This search finds the strain along [001] under uniaxial stress that gives AlInP2 (P-4m2) a uniaxial stress of 0.323 GPa, within 0.070 GPa. Each run is a SevenNet-0 calculation in SevenNet. No setting other than -1, -0.5, +0.5 and +1 % can be run.

The search starts at -0.5 %, which gives -0.322 GPa.

It is known that more stretching needs more tensile stress. The value so far is too low, so the search continues with +0.5 %, which yields 0.331 GPa.

That result meets the target of 0.323 GPa within the tolerance. The search stops after two runs.

Interpolating between the runs places exactly 0.323 GPa at about +0.488 %.